## Selecting among crystals that contain palladium by volume per atom

This search covers 12 crystals that contain palladium. The goal is a volume per atom of 11.73 Å³ within 0.40 Å³, and candidates are calculated one after another using PBEsol in the unnamed plane-wave code.

We already have the mean atomic mass for all candidates, as listed here.

| candidate | mean atomic mass (u) |
|---|---|
| Ni7Cu4PdSn4 (Pmmm) | 77.9 |
| Fe4Co3Pd (Im-3m) | 63.3 |
| CoPd (Pmmm) | 82.7 |
| PdSi (Pnma) | 67.3 |
| LuInPd (P-62m) | 132.1 |
| AuPd2 (fluorite) | 136.6 |
| CuAuPd2Sn2 (P-3m1) | 118.5 |
| Fe2Ni4PdPt (Pmmm) | 81.0 |
| Ba2ZrPdO6 (Fm-3m) | 56.8 |
| InCuPd2 (P-6m2) | 97.8 |
| Pd4Te7Se (R3) | 116.5 |
| InAuPdSb (P3m1) | 135.0 |

In earlier results for crystals that contain palladium, candidates with a higher mean atomic mass mostly showed a larger volume per atom. That trend guides the selection here.

The calculation for CuAuPd2Sn2, our first candidate, returns 16.78 Å³. Too high. We move to a crystal with a lower mean atomic mass, namely Fe2Ni4PdPt (81.0 u), which gives 11.88 Å³. This is close enough to the target, and the search among the candidates ends here after two runs.